We looked for a crystal with a formation energy of −0.29 eV/atom, give or take 0.07 eV/atom, among 12 crystals that contain boron. Candidates were calculated one by one with PBEsol in VASP.

The volume per atom of every candidate is already known from earlier calculations:

<table>
<tr><th>candidate</th><th>volume per atom (Å³)</th></tr>
<tr><td>ScInBN3 (Cm)</td><td>11.344</td></tr>
<tr><td>B7Sb3P4 (R3m)</td><td>14.224</td></tr>
<tr><td>TaNb2B6 (R-3m)</td><td>9.079</td></tr>
<tr><td>In4BSb4As (R-3m)</td><td>23.993</td></tr>
<tr><td>ScAl3B2N6 (P1)</td><td>9.162</td></tr>
<tr><td>Sn4BS2N (P-3m1)</td><td>18.168</td></tr>
<tr><td>HgSnB2C (Pmn2_1)</td><td>15.574</td></tr>
<tr><td>YGa3B3 (R3m)</td><td>16.784</td></tr>
<tr><td>In3B2Sb3As2 (R3m)</td><td>25.413</td></tr>
<tr><td>Al4GaBN6 (Cm)</td><td>9.829</td></tr>
<tr><td>In2B2Bi3P (Pmm2)</td><td>25.707</td></tr>
<tr><td>AlB2AsP2 (I-4m2)</td><td>14.984</td></tr>
</table>

Among crystals that contain boron, a larger volume per atom has mostly gone with a higher formation energy in earlier results, and the search uses that as a guide. We start with In2B2Bi3P, which gives 0.40 eV/atom. Since that is too high, we pick Sn4BS2N, whose volume per atom is smaller at 18.168 Å³. Its result is 0.13 eV/atom. That is too high, so next comes a crystal with a smaller volume per atom: B7Sb3P4, at 14.224 Å³. It gives 0.07 eV/atom. Too high. We move to a smaller volume per atom and try ScInBN3 (11.344 Å³), which gives −0.67 eV/atom. No match this time. For the target (−0.29 eV/atom), the results and the selection rule point to a volume per atom somewhere between 11.344 Å³ and 14.224 Å³, and none of the candidates left to try lies there. Closest so far: B7Sb3P4, with 0.07 eV/atom.